The aim is to find which of 10 crystals of space group P3m1 has a Fermi velocity of 2.081 ×10⁵ m/s, within 0.200 ×10⁵ m/s. The Fermi velocity is calculated for one candidate at a time with PBE in Elk. The calculations used crystal structures relaxed with PBEsol.

The following table gives the known mean atomic mass of every candidate.

| candidate | mean atomic mass (u) |
|---|---|
| NbMoSi | 72.3 |
| TiMoC | 51.9 |
| ZnCuO2 | 40.2 |
| TiMoN | 52.6 |
| MnMoH | 50.6 |
| NbMoN2 | 54.2 |
| GaBSbAs | 69.3 |
| InAu | 155.9 |
| GeSn2Pb | 129.3 |
| NiIrRu2 | 113.3 |

Among crystals of space group P3m1, a higher mean atomic mass has mostly gone together with a higher Fermi velocity in earlier results, and the choice was made accordingly.

GeSn2Pb is calculated first. Its Fermi velocity is 4.075 ×10⁵ m/s.

The result is too high, so a crystal with a lower mean atomic mass is chosen next: NiIrRu2, with 113.3 u. It gives 3.997 ×10⁵ m/s.

The value exceeds the target. Next is NbMoSi, whose mean atomic mass is lower, at 72.3 u. The result is 5.463 ×10⁵ m/s.

Contrary to the rule of thumb, NbMoSi gives a value further from the target, so mean atomic mass is not the only factor. Because the result is too high, ZnCuO2 is calculated next, as its mean atomic mass of 40.2 u is lower. It gives 2.142 ×10⁵ m/s.

This is the crystal being searched for, and the search ends after four runs.